Finding the biaxial strain in the (0001) plane that gives Te (P3_221) a desired strain normal to the plane

Calculations with r2SCAN+D3(BJ) in VASP 6.6.1 are used to determine the biaxial strain in the (0001) plane at which Te (P3_221) reaches a strain normal to the plane of 0.456 %, allowing a deviation of 0.100 %. Calculations are available only at -1.6, -0.8, +0.8 and +1.6 %, so the answer can be given only in terms of these settings.

At -1.6 %, the initial run produces 1.022 %. The value obtained so far is too high, and since a crystal that is stretched in a plane usually gets thinner across it, the next run was placed at +0.8 %, which gave -0.493 %. From a straight line through the last two results, the target should be reached at about -0.70 %, and the run at the nearest available setting, -0.8 %, yields 0.502 %. With this value inside the tolerance, the search is complete, having taken three runs in total.